**The biaxial strain in the (0001) plane at which ZrHfNbN3 (P3m1) reaches a given volume per atom**

For ZrHfNbN3 (P3m1), the volume per atom should be 11.296 Å³, within 0.010 Å³. Which biaxial strain in the (0001) plane gives this? PBEsol calculations in VASP are used to find out. The available settings are 0, +0.8, +1.6 and +2.4 %, and no others.

The first run is at 0 %. It gives 11.193 Å³. So far the value is too low. Since stretching a crystal usually gives it more volume, we move to +0.8 %. The result is 11.290 Å³. Result: +0.8 % gives 11.290 Å³. This is close enough to 11.296 Å³. In total, two runs were made.